Calculations with PET-OMat-S in UPET are carried out at several settings of strain along [110] under uniaxial stress in order to determine where the volume per atom of CaHfAg2Sn4 (P4/mmm) reaches 23.145 Å³, within 0.007 Å³. Calculations are available only at the following settings: -1.5, -1, -0.5 and 0 %.

The first run, at -1 %, gives 23.099 Å³.

With the value too low, the relation that stretching a crystal usually gives it more volume determines the side on which to continue. The run at -0.5 % returns 23.149 Å³.

This value agrees with the target of 23.145 Å³ within the tolerance, so no further run is required.